# Search over biaxial strain in the (0001) plane for a chosen mean nearest-neighbour distance of HfSiC2 (P6_3mc)

This entry records a search over biaxial strain in the (0001) plane for HfSiC2 (P6_3mc). The target is a mean nearest-neighbour distance of 1.9847 Å, within 0.0006 Å, and each run is a PBE calculation in Quantum ESPRESSO. The available runs cover 0, +0.5, +1 and +1.5 % and nothing in between.

My first calculation is at +0.5 %. It gives 1.9799 Å. With the value too low, I used what is known from physics: stretching a crystal usually moves its atoms apart. That pointed me to +1.5 %, and the run gave 1.9858 Å. The target lies between the results at +0.5 % and +1.5 %, so I run +1 %, between them. It gives 1.9829 Å. The search ends without a match. The target, 1.9847 Å, falls between the results for the neighbouring settings +1 % and +1.5 %, and neither of them is close enough. I list +1.5 % as the nearest, with 1.9858 Å. Interpolating linearly between the two, I would expect the target at about +1.31 %.